## Identifying a crystal with a chosen density among crystals that contain sulfur

The density is to be calculated, candidate by candidate, for 13 crystals that contain sulfur until one matches 7.0 g/cm³ within 0.2 g/cm³. All runs use PBEsol in GPAW.

The table lists each candidate with its known mean atomic mass.

```
candidate            mean atomic mass (u)
AuS (wurtzite)                        115
Ge2SnS4O2 (P1)                         47
Sr6CSN2 (P4/mmm)                       60
ZnIn2S4 (Aem2)                         60
ZnPb4Te3S2 (C2/m)                     134
TaCu3SeS3 (R3m)                        68
CuHgTeS (P3m1)                        106
Cd4TeSeS2 (Amm2)                       90
Mo6SnS8 (R-3)                          63
Pb6TeSe2S3 (P4/mmm)                   135
Mg3TeS2 (P31m)                         44
Cd4Te3S (P-43m)                       108
HfVS4 (P-4m2)                          60
```

The choice of the next candidate follows a trend seen in earlier results for crystals that contain sulfur: a higher mean atomic mass mostly accompanies a higher density.

The search begins with Cd4TeSeS2. Its calculated density is 5.4 g/cm³. To raise the result, the search moves to a higher mean atomic mass with AuS (115 u), which gives 8.8 g/cm³. A linear estimate from the last two results places the target near a mean atomic mass of 102 u. The closest remaining candidate, CuHgTeS at 106 u, yields 7.1 g/cm³. No further candidates need to be examined, since this crystal meets the tolerance.